## A target defect formation energy among gallium vacancies in crystals that contain phosphorus

The task is to find, among 9 gallium vacancies in crystals that contain phosphorus, a crystal with a defect formation energy of 4.11 eV, to within 0.06 eV, calculating one candidate at a time with PBEsol in VASP.

Earlier calculations provide the maximum shift of a host atom for all of the candidates, collected in this table:

```
candidate    crystal structure                                                                                      defect  max. shift of a host atom (Å)
GaIn3P4                  P-43m                                                                Ga vacancy, cell of 31 atoms                            0.2
Ga3InAs2P2                Pmm2  Ga vacancy (next to 2 As and 2 P), +1% biaxial strain in the (001) plane, cell of 31 atoms                            0.2
Ga3In2As4P                 R3m                                                  Ga vacancy (site 1 of 3), cell of 29 atoms                            0.3
Ga3InAsP3                   Cm                                                  Ga vacancy (site 3 of 3), cell of 31 atoms                            0.3
Al2Ga6AsP7                P3m1                                                  Ga vacancy (site 5 of 6), cell of 47 atoms                            0.5
Ga6PN5                    P3m1                                                  Ga vacancy (site 6 of 6), cell of 35 atoms                            0.3
GaInP2                     R3m                                                                Ga vacancy, cell of 27 atoms                            2.2
AlGa2InAsP3                 Pm                                                  Ga vacancy (next to 4 P), cell of 31 atoms                            0.4
Al3Ga2AsP4                  Cm                                                  Ga vacancy (site 1 of 2), cell of 29 atoms                            0.1
```

So, going by earlier results for gallium vacancies in crystals that contain phosphorus, a larger maximum shift of a host atom mostly means a lower defect formation energy, and that is how the candidate is chosen.

Beginning with the Ga vacancy in GaIn3P4, we get a defect formation energy of 4.45 eV.

We're above the target, so we pick the Ga vacancy in AlGa2InAsP3, whose maximum shift of a host atom of 0.4 Å is larger. That gives 4.14 eV.

That settles it: this crystal is the one we were looking for.